For ZnS (R3m), which biaxial strain in the (0001) plane brings the volume per atom to 20.39 Å³? We accept a result within 0.06 Å³. Calculations are done with r2SCAN, using VASP. Only 0, +1.5, +3 and +4.5 % can be used as settings.

The first run is at 0 %. It gives 19.55 Å³. We try +3 % next, because the value is too low and stretching a crystal usually gives it more volume. The run gives 20.37 Å³. That is close enough to 20.39 Å³. We stop here.